At which biaxial strain in the (001) plane does the mean nearest-neighbour distance of ScCuTeO (Pmm2) reach 2.1916 Å, within 0.0020 Å? This is answered here by calculations with PBEsol in GPAW. For reference, the available settings are 0, +1, +2 and +3 %, and no others.

At 0 %, the first calculation yields 2.1791 Å.

It is known that stretching a crystal usually moves its atoms apart. With the current value too low, the next setting to try is +1 %, which yields 2.1927 Å. The value is now close enough to 2.1916 Å, and the search ends after two runs.